Target ionisation energy in films with (010) faces

We search 9 films with (010) faces for an ionisation energy of 4.8 eV, within 0.1 eV. One candidate is calculated at a time, with r2SCAN in VASP 6.6.1. The structures used here come from an earlier relaxation with PBEsol.

The table lists the band gap of each candidate from earlier calculations.

```
candidate       crystal structure                    film  band gap (eV)
LiC(010)                     Immm                   9.6 Å          3.304
CdAs(010)                       –  8 Å, As at the surface          0.951
ZnPbS2(010)                    Cm                   3.7 Å          2.941
AlGaInSb3(010)                 Cm                  19.9 Å          0.826
InAlN2(010)                Pna2_1                  16.6 Å          1.771
ZrTiS4(010)                P2_1/m                   7.3 Å          1.159
AlH3(010)                    Pnnm                  11.0 Å          3.445
Ge2SiN4(010)               P2_1/m                   7.6 Å          1.370
Bi4Te3S3(010)                  Cm                   8.4 Å          1.119
```

The search relies on a rule for films with (010) faces. From earlier results, those with a larger band gap mostly show a higher ionisation energy.

First candidate: LiC(010). Result: 6.4 eV. Above the target, so we move to a smaller band gap. CdAs(010) has 0.951 eV and gives 4.7 eV. This is the one that was looked for. The search stops after two runs.